Selection among crystals of space group R-3m by Young's modulus

Among 12 crystals of space group R-3m, a crystal is sought whose Young's modulus is 190 GPa ± 6 GPa. Candidates are calculated one by one with MACE-MPA-0+D3(BJ) in MACE. Known volume per atom of the candidates (earlier calculations):

```
candidate,volume per atom (Å³)
Li7Au2N3,11.214
Cs2HgS2O6,18.687
GaS,22.065
Li7Ag2N3,11.347
AlGaCu2O4,10.589
NaN3,15.422
GaCuS2,18.833
La2GeBr2,34.016
Li7Cu2N3,10.497
Bi2S3,25.826
TaAgN2,13.492
LiCoO2,8.266
```

Among crystals of space group R-3m, a larger volume per atom has in earlier results mostly gone with a lower Young's modulus. The choice of candidates follows this rule. Starting with TaAgN2, the calculated Young's modulus is 178 GPa. Too low. Next: Li7Ag2N3, with a smaller volume per atom (11.347 Å³). Result: 101 GPa. The result for Li7Ag2N3 does not follow the rule of thumb and moves away from the target. The volume per atom alone does not govern the outcome. The search continues. Since the value lies below the target, LiCoO2 is chosen for its smaller volume per atom of 8.266 Å³. It yields 187 GPa. This is the crystal sought. The search is complete after three runs.